To find where the density of Ni5Pd3 (I4/mmm) equals 10.03 g/cm³ within 0.01 g/cm³, we vary the biaxial strain in the (001) plane and calculate each setting with PBE in Quantum ESPRESSO 7.5. We compute this quantity only at -1, -0.5, 0, +0.5 and +1 %.

The first run, at 0 %, gives 10.00 g/cm³. Because stretching a crystal usually lowers its density and the present value is too low, we choose -1 % as the next setting. It gives 10.07 g/cm³. Drawing a straight line through the two latest results places the target at about -0.43 %. At the nearest setting, -0.5 %, we find 10.03 g/cm³. This run satisfies the tolerance and completes the search.